For Al3Ga4As6P (R3m), we look for the pressure that brings the density to 4.537 g/cm³, within 0.020 g/cm³. The runs are done with SCAN in VASP. Runs can only be done at 0, 1.5, 3 and 6 GPa. Nothing in between is available.

Starting at 6 GPa, the calculation returns 4.766 g/cm³.

The value so far is too high. Since pressure raises the density, the next run moves to 1.5 GPa, which gives 4.536 g/cm³.

This lies within the tolerance, and the search ends.